The aim is to find the pressure at which the lattice parameter a of Zr2Pb2N3F3 (Pmmm) equals 4.099 Å to within 0.010 Å. I use PBE calculations carried out with the unnamed code. The settings available to me were 0, 5, 10 and 15 GPa, and I have no results in between.

My first run, at 0 GPa, gives 4.135 Å.

At this point my result was too high. It is known that pressure usually shortens the lattice parameters, so the next setting I chose was 10 GPa, and it yielded 4.003 Å.

A straight line through the last two runs reaches the target at about 2.7 GPa. The nearest available setting is 5 GPa, which gives 4.065 Å.

The search ended without a match. Between the adjacent settings 0 GPa and 5 GPa, the result passes through 4.099 Å, but neither run falls within the tolerance. Of the two, 5 GPa comes closest with 4.065 Å. Interpolating linearly, I estimate that the target corresponds to about 2.6 GPa.